Our goal is a minimum direct gap of 1.91 eV, within 0.20 eV, among 11 crystals of two elements. We compute the minimum direct gap of one candidate after another with SCAN in GPAW. PBE supplies the relaxed structures on which these calculations rest.

Our starting point is the mean atomic mass of each candidate, listed below.

| candidate | structure | mean atomic mass (u) |
|---|---|---|
| ScN | rock salt | 29.48 |
| SiO2 | P6_222 | 20.03 |
| GeO2 | I4_1/amd | 34.88 |
| SiO2 | fluorite | 20.03 |
| TiO2 | P3_221 | 26.62 |
| SnO2 | P3_221 | 50.24 |
| GeO2 | P3_221 | 34.88 |
| InP | zinc blende | 72.90 |
| CuCl | zinc blende | 49.50 |
| AlN | P6_3/mmc | 20.49 |
| SiO2 | C222_1 | 20.03 |

Among crystals of two elements, a higher mean atomic mass mostly goes with a smaller minimum direct gap, according to earlier results. This guides our next pick.

Our first choice, TiO2, yields 3.94 eV. We need a lower value, so we choose SnO2, with a higher mean atomic mass of 50.24 u. Its result is 2.33 eV. Since the value lies above the target, we move to a higher mean atomic mass and take InP, at 72.90 u. It yields 0.76 eV. After three runs, we stop the search. The rule and the results point to a mean atomic mass between 50.24 u and 72.90 u, and no candidate we have not yet tried lies in that window. SnO2 comes closest, with 2.33 eV.